The question considered here is at which pressure the lattice parameter a of Al2GaSb3 (P3m1) reaches 4.3258 Å, to within 0.0050 Å. It is answered by calculations with PBEsol in VASP. It should be understood that results can be obtained solely at 0, 1, 2, 3 and 4 GPa.

A first calculation at 0 GPa yields 4.3503 Å.

The value obtained so far is too high. Since pressure usually shortens the lattice parameters, the next run is made at 1 GPa, which gives 4.3244 Å.

The deviation from the target is within the tolerance, and the search ends here.